**CdSe (wurtzite): adjusting share of Se replaced by I to reach a target lattice parameter a**

At which share of Se replaced by I does the lattice parameter a of CdSe (wurtzite) reach 4.438 Å, within 0.002 Å? We answer this with SevenNet-0 calculations in SevenNet. We can only run the calculations at 0, 5.56, 12.5 and 25 %.

First setting: 12.5 %. Result: 4.419 Å.

That is too low. One run does not show which way to go, so a second run follows at 25 %. It gives 4.438 Å.

That result is close enough to the target of 4.438 Å, and we stop after two runs.